**Locating the share of Cd replaced by Hg at which CdTe (zinc blende) attains a required Poisson's ratio**

We sought the share of Cd replaced by Hg at which the Poisson's ratio of CdTe (zinc blende) reaches 0.359, within 0.002, using PET-OMAD-S calculations in UPET. Runs are available at 0, 25, 50, 75 and 100 % and at no other settings.

A calculation at 0 % gives a value of 0.349. Since the first run was made at an extreme setting and the value obtained was too low, the remaining settings all lie on one side. Of these, 25 % is the next, and it gives 0.359. As this falls within the tolerance, the search stops, having taken two runs in total.